Among 12 crystals that contain germanium, one is sought whose longitudinal speed of sound equals 2.8 km/s within 0.1 km/s. The candidates are calculated one after the other with PET-MAD-S 1.6 in UPET. Earlier calculations provide the volume per atom for every candidate, as shown below.

```
candidate                 volume per atom (Å³)
PtGe4 (Ccce)                              17.8
HfSiGe (Fdd2)                             16.8
Ti2V2Si3Ge (Pm)                           14.2
KGeI3 (cubic perovskite)                  41.0
Li4La4Si5Ge (Cm)                          21.2
Ge2SeS (R-3m)                             21.2
GeSn (zinc blende)                        29.1
RuGe (P2_13)                              14.4
Cu4GeSnTe6 (Cm)                           27.8
La2InAu2Ge (P3m1)                         25.2
Pd3PtSi2Ge2 (Pm)                          15.6
TiCu4GeS6 (Cm)                            18.4
```

Among crystals that contain germanium, the longitudinal speed of sound has in earlier results mostly fallen as the volume per atom rises, and the search is guided accordingly.

Starting with Pd3PtSi2Ge2, the calculated longitudinal speed of sound is 4.8 km/s. To lower the result, the search moves to a larger volume per atom: Cu4GeSnTe6, with 27.8 Å³, gives 3.6 km/s. As the value exceeds the target, the next candidate should have a larger volume per atom. This is GeSn, at 29.1 Å³, which gives 3.7 km/s. Against the rule of thumb, the result for GeSn lies further from the target. Evidently the volume per atom does not account for everything, and the search goes on. Since the value is too high, a candidate with a larger volume per atom is chosen, namely KGeI3 (41.0 Å³). The calculation gives 2.9 km/s. As this agrees with the target value of 2.8 km/s within the tolerance, this crystal is the one sought.